The task is to find the share of Ga replaced by Al at which GaInSbAs (P3m1) has a density of 5.068 g/cm³, to within 0.030 g/cm³. Calculations with PET-OMat-S, run in UPET 0.3.1, are used for this. The setting can take only the values 0, 33.3, 66.7 and 100 %, and each run uses one of these.

A first calculation at 100 % gives 4.727 g/cm³.

An extreme setting was used first, and the value it produced is below the target. Because no setting lies further out, the search proceeds inward to 33.3 %, which gives 5.069 g/cm³. This is within the tolerance, so the search ends.